# Finding the shear strain between [001] and [110] at which AlP (zinc blende) has the desired minimum direct gap

The aim is to find the shear strain between [001] and [110] at which the minimum direct gap of AlP (zinc blende) comes to 3.128 eV, within 0.010 eV. Calculations with PBE in PySCF 2.15.1 are used for this. Before these calculations, the structures were relaxed with PBEsol, which is not the method used here. Calculations are possible at 0, +0.75, +1.5 and +2.25 % and at no other settings.

The search begins at 0 %, with a result of 3.228 eV. Since the first run was made at an extreme setting and returned a value that was too high, the search can continue in one direction only. The next run used +1.5 % and gave 3.150 eV. A linear estimate through the two latest runs gives about +1.92 %. The run at the nearest setting, +2.25 %, yields 3.101 eV. The settings +1.5 % and +2.25 % are adjacent, and the target, 3.128 eV, falls between their results. Neither lies within the tolerance, so the search ends without a match. The nearest result is that of +1.5 %, 3.150 eV. Linear interpolation places the target at about +1.84 %.